Locating a target effective electron mass within crystals of three elements

The effective electron mass of 8 crystals of three elements is computed candidate by candidate at the LDA level in SIESTA until a value of 0.137 mₑ within 0.030 mₑ is obtained. The crystal structures had been relaxed beforehand with r2SCAN.

Earlier calculations provide the band gap of every candidate, and these values are collected below.

| candidate | structure | band gap (eV) |
|---|---|---|
| Ga3InN4 | Cm | 1.063 |
| Ge3Sn3N8 | P-6 | 0.772 |
| Al4GeO8 | C2/m | 3.863 |
| TiSnO4 | Pnc2 | 2.833 |
| Ca2NF | P-3m1 | 1.538 |
| CaZrO3 | P4mm | 3.235 |
| ZrSnO4 | Pnc2 | 2.906 |
| ZrHf3O8 | P-42m | 4.283 |

The choice of candidates is guided by earlier results for crystals of three elements, in which those with a larger band gap mostly show a larger effective electron mass.

For ZrSnO4, chosen as the starting candidate, the effective electron mass is found to be 0.554 mₑ.

The value exceeds the target, so a candidate with a smaller band gap is chosen. For Ca2NF (1.538 eV), 0.362 mₑ is obtained.

Since this result is too high, a crystal with a smaller band gap is selected next: Ge3Sn3N8, with 0.772 eV, which gives 0.163 mₑ.

This result is within the tolerance, so this crystal was identified as the one sought.